At what pressure does PbTe (rock salt) reach a lattice parameter a of 6.5139 Å, within 0.0050 Å? I addressed this with a series of PET-OMat-S calculations in UPET 0.3.1. Calculations can be carried out only at the following settings: 0, 0.5, 1, 1.5 and 2 GPa.

I began at 0 GPa and obtained 6.5724 Å. The value obtained so far was too high. Since pressure usually shortens the lattice parameters, I chose 0.5 GPa as the next setting, which gave 6.5433 Å. A straight line through the last two runs reaches the target at about 1.01 GPa. The nearest available setting is 1 GPa, which gave 6.5149 Å. This is close enough to 6.5139 Å to fall within the tolerance, so no further runs were needed.